We searched 11 crystals that contain strontium for one with a minimum direct gap of 3.295 eV (within 0.100 eV). Candidates were calculated one after another with PBEsol in CP2K. We did not relax the structures again. They had been relaxed earlier with HSE06. Each candidate's mean atomic mass was available before the search:

| candidate | structure | mean atomic mass (u) |
|---|---|---|
| SrCaO2 | P-3m1 | 40 |
| Ba4SrO5 | I4/m | 72 |
| SrNb6O16 | Amm2 | 39 |
| SrSnO3 | R-3c | 51 |
| BaSr3O4 | Pm-3m | 58 |
| SrAlGaSe4 | P4/nbm | 71 |
| SrHf2PbO6 | Imm2 | 75 |
| SrPbO2 | P-3m1 | 82 |
| Sr3CaO4 | Pm-3m | 46 |
| Sr3SiO | Pnma | 61 |
| Sr2ZnBiP | P2_1/m | 96 |

For crystals that contain strontium, earlier results indicated that the minimum direct gap is mostly smaller where the mean atomic mass is higher. The choice was guided by this.

1. The search began with BaSr3O4. Its minimum direct gap was 2.380 eV.
2. Too low. The next candidate, Sr3CaO4, had a lower mean atomic mass of 46 u and came out at 3.301 eV.

So this was the crystal in question, found after two runs.